We look for the biaxial strain in the (100) plane at which Nb4AlN5 (C2/m) has a mean nearest-neighbour distance of 2.0946 Å. A difference of 0.0006 Å is allowed. The runs use PET-OMat-S in UPET 0.3.1. Only a fixed set of settings can be used. These are -3, -2, -1 and 0 %.

We start at 0 %. The result is 2.1056 Å. With the value too high, and knowing that stretching a crystal usually moves its atoms apart, we choose -1 %. This run gives 2.1031 Å.

Still not there. We continue in the same direction to -3 %, which gives 2.0946 Å. This meets the target. The search is over after three runs.

The table below lists all runs in the order they were made.

| strain (%) | mean nearest-neighbour distance (Å) |
|---|---|
| 0 | 2.1056 |
| -1 | 2.1031 |
| -3 | 2.0946 |